The question addressed was at which biaxial strain in the (111) plane the density of MnTe (zinc blende) attains 4.931 g/cm³, within 0.008 g/cm³. It was answered by PBEsol calculations performed with VASP. Calculations can be performed only at the following settings: -1.5, -0.75, 0, +0.75 and +1.5 %.

A first calculation was made at 0 %, yielding 4.986 g/cm³. A value that is too high has been obtained up to this point. Since stretching a crystal usually lowers its density, the setting +1.5 % is selected next, and the result is 4.909 g/cm³. According to a straight line through the last two runs, the target lies at about +1.07 %. The closest setting available, +0.75 %, gave 4.947 g/cm³. No setting reaches the target within the tolerance. The target of 4.931 g/cm³ lies between the results for the neighbouring settings +0.75 % and +1.5 %, but neither result is close enough. The closest is obtained with +0.75 %, at 4.947 g/cm³. A straight line between the two results reaches the target at about +1.07 %.